**Crystals of three elements screened for a target maximum atomic spin moment**

The question addressed here is which of 12 crystals of three elements reaches a maximum atomic spin moment of 6.60 μB, with a tolerance of 0.20 μB. It is answered by calculating the maximum atomic spin moment with PBE+U in VASP 6.6.1, candidate by candidate. For each candidate, the volume per atom is available from earlier work and appears in the table below.

| candidate | volume per atom (Å³) |
|---|---|
| CoCu5O4 (Aea2) | 12.5 |
| FeCu6O4 (P4_2/nmc) | 12.4 |
| Mn6FeO8 (C2/m) | 14.6 |
| V3Tl2O8 (P4bm) | 18.0 |
| La4CoO7 (C2/m) | 15.5 |
| MnBi2F12 (I-42d) | 18.6 |
| EuZnSe2 (Pnma) | 26.3 |
| Eu3AlBi3 (Cmce) | 36.1 |
| Mn2Ni2O7 (Fd-3m) | 9.8 |
| Gd2AlRu2 (Cmce) | 20.7 |
| Fe3SeO6 (P-1) | 11.2 |
| Nb4Mn3O13 (Cm) | 15.3 |

For crystals of three elements, previous results show a tendency for the maximum atomic spin moment to be larger where the volume per atom is larger. This is used to guide the search. The initial calculation, for V3Tl2O8, returns 1.02 μB. Too low. The search turns to Eu3AlBi3, whose volume per atom of 36.1 Å³ is larger, and finds 6.75 μB. This is close enough to the target of 6.60 μB, and the search concludes with this crystal after two runs.